**Finding the right pressure for a chosen Fermi velocity in InAgPCl (P-6m2)**

The task is to find the pressure at which InAgPCl (P-6m2) has a Fermi velocity of 5.3 ×10⁵ m/s, within 0.1 ×10⁵ m/s, using PBE calculations in VASP. The calculations can only be run at a fixed set of settings: 0, 2, 4 and 6 GPa.

The search opens at 0 GPa, with a result of 5.1 ×10⁵ m/s. With the first run at a limit of the range and its value too low, the remaining candidates all lie on one side. Trying 4 GPa next gives 5.5 ×10⁵ m/s. Going by a straight line through the last two runs, the target should be near 2.0 GPa. The nearest setting, 2 GPa, produces 5.3 ×10⁵ m/s. With that, the target of 5.3 ×10⁵ m/s is met within the tolerance after three runs.